# Determination of the strain along [111] under uniaxial stress that yields a prescribed mean nearest-neighbour distance in HgF2 (fluorite)

At which strain along [111] under uniaxial stress does the mean nearest-neighbour distance of HgF2 (fluorite) come to 2.3863 Å, within 0.0030 Å? This is determined below with PBEsol in GPAW 26.7.0. The settings considered here are restricted to -2.4, -1.6, -0.8 and 0 %.

The first run, at 0 %, yields 2.4021 Å.
It is known that stretching a crystal usually moves its atoms apart. With the current value too high, the calculation was therefore repeated at -1.6 %, which yielded 2.3683 Å.
From a straight line through the two most recent results, the target is expected at about -0.75 %. The run is made at -0.8 %, the nearest available setting, and gives 2.3850 Å.
With this value, the target of 2.3863 Å is met within the tolerance, so the search was ended after three runs.